**A screen of germanium-doped crystals by substitution energy**

Out of 13 germanium-doped crystals, which one has a substitution energy of 3.08 eV (within 0.10 eV)? To find out, we calculated the substitution energy for the candidates one after the other, using MACE-MPA-0 in MACE 0.3.16. The table below lists the distance to the site's neighbours of each candidate, taken from earlier calculations.

| candidate | crystal structure | defect | mean distance to neighbours (Å) |
|---|---|---|---|
| ZnSiAs2 | I-42d | Ge-doped, cell of 32 atoms | 2.466 |
| ZrHfSi2O8 | I-4 | Ge-doped, cell of 24 atoms | 1.780 |
| GaP | wurtzite | Ge-doped, cell of 36 atoms | 2.411 |
| Al4Ga4As5P3 | Pm | Ge-doped, cell of 32 atoms | 2.470 |
| AlGaInN3 | P3m1 | Ge-doped, cell of 24 atoms | 1.959 |
| Al2In4Sb3As3 | P3m1 | Ge-doped, cell of 36 atoms | 2.563 |
| AlGa2N3 | Cmc2_1 | Ge-doped, cell of 24 atoms | 1.904 |
| Al4AsP3 | P-4m2 | Ge-doped, +1.5% biaxial strain in the (001) plane, cell of 32 atoms | 2.463 |
| In2Si2O7 | Fd-3m | Ge-doped, cell of 44 atoms | 1.912 |
| GaIn3As4 | Amm2 | Ge-doped, cell of 32 atoms | 2.622 |
| V6Ni16Si7 | Fm-3m | Ge-doped, cell of 29 atoms | 2.277 |
| In4CuAg3Te8 | P-4 | Ge-doped, cell of 32 atoms | 2.835 |
| MgSiAs2 | I-42d | Ge-doped, cell of 32 atoms | 2.537 |

Among germanium-doped crystals, earlier results show that a lower substitution energy is mostly found where the distance to the site's neighbours is larger. This guided our choice.

1. We started with Ge-doped GaIn3As4, which gives 0.80 eV.
2. That falls short of the target. Moving to a smaller distance to the site's neighbours, we tried Ge-doped In2Si2O7 at 1.912 Å, which gives 2.89 eV.
3. A straight line through the last two results puts the target at a distance to the site's neighbours of about 1.847 Å. Of the candidates left, Ge-doped AlGa2N3 comes nearest (1.904 Å), and it gives 2.97 eV.
4. The result is too low. Ge-doped ZrHfSi2O8, with a distance to the site's neighbours of 1.780 Å, is a candidate with a smaller distance to the site's neighbours, and it gives 3.15 eV.

So this is the crystal we were looking for.